We looked for the thickness of a film with (010) faces that brings the mean nearest-neighbour distance of RuSb2 (Pnnm) to 2.5576 Å, with a tolerance of 0.0020 Å, using PBEsol in VASP 6.6.1. Only the settings 6.7, 10, 13.3 and 16.7 Å were possible for the runs.

At 13.3 Å, the result is 2.5847 Å.

This is higher than we want, and we need a second point to see which way to go. At 10 Å we get 2.5728 Å.

Since the last step helped but did not reach the target, we continued to 6.7 Å, which gives 2.5564 Å.

This meets the target of 2.5576 Å within the tolerance, which ends the search.